## A search among crystals of two elements for a given bulk modulus

To identify which of 11 crystals of two elements has a bulk modulus of 46.55 GPa, within 4.00 GPa, candidates are calculated singly with PET-MAD-S 1.6 in UPET 0.3.1.

For each candidate, the volume per atom from previous calculations is given in the table below.

<table>
<tr><th>candidate</th><th>volume per atom (Å³)</th></tr>
<tr><td>CuO (wurtzite)</td><td>11.187</td></tr>
<tr><td>SiO2 (Fd-3m)</td><td>16.895</td></tr>
<tr><td>WMo2 (Fmmm)</td><td>15.873</td></tr>
<tr><td>Hf3As4 (C2/m)</td><td>21.454</td></tr>
<tr><td>CdSe (zinc blende)</td><td>28.863</td></tr>
<tr><td>WMo7 (P2/m)</td><td>15.849</td></tr>
<tr><td>Si9C (R3m)</td><td>18.131</td></tr>
<tr><td>TaC (zinc blende)</td><td>13.976</td></tr>
<tr><td>ZnO (P4_2/mnm)</td><td>12.307</td></tr>
<tr><td>Hf2Rh (I4/mcm)</td><td>19.228</td></tr>
<tr><td>NbMo (CsCl type)</td><td>16.853</td></tr>
</table>

Earlier results for crystals of two elements show that a larger volume per atom mostly comes with a lower bulk modulus. This trend guides the choice of candidates.

The calculation for ZnO, chosen first, gives a bulk modulus of 137.57 GPa.

Too high. Moving to a larger volume per atom, the next candidate is Hf2Rh (19.228 Å³), with a result of 130.49 GPa.

With the result too high, the search turns to a larger volume per atom. CdSe, with 28.863 Å³, gives 48.05 GPa.

The search ends here, since this crystal meets the target within the tolerance.